r2SCAN calculations in VASP 6.6.1 locate the biaxial strain in the (10-10) plane that gives ZrBeSi (P6_3/mmc) a volume per atom of 14.305 Å³, within 0.030 Å³. The setup permits calculations at -1.5, -0.75, 0, +0.75 and +1.5 % and at no other settings.

The search begins at 0 %, which gives 14.532 Å³. The current result is too high, and stretching a crystal usually gives it more volume. The search therefore tries -0.75 % next and obtains 14.370 Å³. The last step goes the right way but not far enough, so the next run moves on to -1.5 %. It gives 14.206 Å³. The search ends without a match. Settings -1.5 % and -0.75 % are neighbours and bracket the target of 14.305 Å³, yet both results fall outside the tolerance. Setting -0.75 % comes closest with 14.370 Å³. Linear interpolation between the two places the target at about -1.05 %.